Calculations with SevenNet at the SevenNet-0 level were used to find the biaxial strain in the (0001) plane for which the volume per atom of SiC (P6_3mc) lies within 0.040 Å³ of 11.013 Å³. Only a fixed set of settings could be run, namely 0, +1.5, +3 and +4.5 %.

My first calculation was made at 0 % and gave 10.496 Å³.

It is known that stretching a crystal usually gives it more volume. Because the current value was too low, this pointed to +3 % as the next setting, and the run there gave 10.991 Å³. This falls within the tolerance, and the search was complete.